The task is to find, among 12 crystals that contain indium, a crystal with a transverse speed of sound of 1.42 km/s within 0.20 km/s. We use PET-OMat-S+D3(BJ) in UPET 0.3.1 and treat the candidates one by one. The following table gives, for every candidate, the volume per atom known from earlier calculations.

| candidate | structure | volume per atom (Å³) |
|---|---|---|
| ScAl2InN4 | P4/mmm | 10.351 |
| Ga2InP3 | P3m1 | 21.936 |
| AlInSbAs | Pm | 28.625 |
| Y2ScInN4 | C2/m | 13.171 |
| LiInTe2 | R3m | 31.674 |
| In3As2P | P6_3mc | 27.560 |
| AlGaInP3 | Cm | 21.868 |
| GaIn2As3 | I-4m2 | 26.646 |
| YAlIn2N4 | P1 | 14.720 |
| InAgBr4 | P2_1/c | 28.787 |
| Sc6AlInN8 | C2/m | 11.092 |
| AlIn2As2P | I-4m2 | 25.492 |

The choice of the next candidate follows a trend seen in earlier results for crystals that contain indium: a larger volume per atom mostly comes with a lower transverse speed of sound.

A first calculation, for In3As2P, returns 2.23 km/s. This result is too high, so we turn to a crystal with a larger volume per atom: LiInTe2, whose volume per atom is 31.674 Å³. It gives 1.38 km/s. With this crystal the search reaches its goal. It takes two runs in all.